The question is which of 12 crystals of two elements has a Fermi velocity of 4.611 ×10⁵ m/s, to within 0.400 ×10⁵ m/s. The Fermi velocity is calculated for one candidate at a time with WC in SIESTA 5.4.2.

Values of mean nearest-neighbour distance already calculated for the candidates:

| candidate | structure | mean nearest-neighbour distance (Å) |
|---|---|---|
| NiW | P4/mmm | 2.63 |
| CoPt | P4/mmm | 2.63 |
| Ag3Au | P-6m2 | 2.87 |
| FeNi | P4/mmm | 2.48 |
| InCu | R-3m | 2.76 |
| VZn3 | Cu3Au type | 2.65 |
| CoNi | R-3m | 2.44 |
| FeCo | Cmme | 2.41 |
| AgW3 | Cu3Au type | 2.82 |
| ZrN | rock salt | 2.29 |
| GaSi2 | CdI2 type | 2.75 |
| Fe3Sn | Fm-3m | 2.59 |

Among crystals of two elements, a larger mean nearest-neighbour distance has mostly gone with a higher Fermi velocity in earlier results. The search uses this as a guide.

The calculation for CoNi, the first candidate, gives 3.483 ×10⁵ m/s.

The value falls short, so we pick FeNi, with a larger mean nearest-neighbour distance of 2.48 Å. Result: 4.720 ×10⁵ m/s.

This is the crystal we were looking for, so the search stops here.